**Choosing among crystals that contain fluorine by refractive index**

Exercise: which of 15 crystals that contain fluorine has a refractive index of 1.32, within 0.04? The refractive index is calculated with PBEsol in VASP, one candidate at a time.

Earlier calculations give the band gap of each candidate. They are listed below.

```
candidate     structure  band gap (eV)
SrMgF4           P4/nmm            5.8
KHF2               R-3m            6.7
YF3                R-3c            7.3
MgF2           P4_2/mnm            6.9
CsPbF3              R3c            3.2
RbKCd2F6          Fm-3m            3.0
CsKH2F4            I422            6.5
SnF2           P4_12_12            3.1
K2CaF4           I4/mmm            6.0
BaAgTeF          P4/nmm            1.6
Cs3RbF4           Im-3m            6.1
CaMg3F8           Pm-3m            6.2
K4BrF3            Pm-3m            5.0
CdHF       half-Heusler            2.0
NaHF2              R-3m            6.9
```

To choose, we look at earlier results for crystals that contain fluorine. There, a lower refractive index mostly goes with a larger band gap.

1. The search begins with RbKCd2F6, which gives 1.55.
2. The value is above the target. The next candidate should have a larger band gap. We take K4BrF3, whose band gap is 5.0 eV. The result is 1.46.
3. The value exceeds the target. Next is SrMgF4, with a larger band gap, namely 5.8 eV. The calculation gives 1.50.
4. The value for SrMgF4 went away from the target. The band gap is clearly not the only factor. The search continues. We are too high. A crystal with a larger band gap should help. KHF2 has 6.7 eV and gives 1.31.

So this is the crystal we wanted. The search took four runs.